Aim: among 9 crystals that contain indium, find one with an effective electron mass of 0.31 mₑ (tolerance 0.01 mₑ). Each candidate is calculated in turn with mBJ, using VASP 6.6.1. Structures were relaxed beforehand with PBE. Previously calculated minimum direct gap per candidate:

| candidate | minimum direct gap (eV) |
|---|---|
| Al2GaInN4 (Pm) | 2.6 |
| ScAl2InN4 (Pm) | 3.1 |
| Al2InSbAs2 (Imm2) | 1.0 |
| Sc4InN5 (I4/mmm) | 1.2 |
| AlInO3 (I4/mcm) | 2.3 |
| ScIn3O6 (P-3m1) | 2.9 |
| ScGa2InO6 (R3) | 4.6 |
| Sc3InO6 (R3) | 5.7 |
| ZnIn6SiN8 (P3m1) | 0.7 |

Earlier results for crystals that contain indium show that those with a larger minimum direct gap mostly have a larger effective electron mass. Used this to choose the next candidate.

1. Began with ScIn3O6 and got 0.38 mₑ.
2. Going to a smaller minimum direct gap because the value is too high: AlInO3, minimum direct gap 2.3 eV, result 0.31 mₑ.

This is the crystal sought (target 0.31 mₑ). Search stopped after two runs.